# Finding the biaxial strain in the (0001) plane that gives CdZnS2 (P3m1) its desired density

At which biaxial strain in the (0001) plane does the density of CdZnS2 (P3m1) reach 4.088 g/cm³, within 0.010 g/cm³? Calculations with PBE in CP2K are used to answer this question. Calculations are available only at the following settings: 0, +1.5, +3 and +4.5 %.

Starting at 0 % gives a value of 4.334 g/cm³.

It is well established that stretching a crystal usually lowers its density. As the current result was too high, the setting +1.5 % was the sensible next choice, and it returned 4.249 g/cm³.

The two latest results, joined by a straight line, suggest about +4.3 %. At +4.5 %, the closest available value, the calculation gives 4.090 g/cm³.

This meets the target within the tolerance, and three runs were needed in all.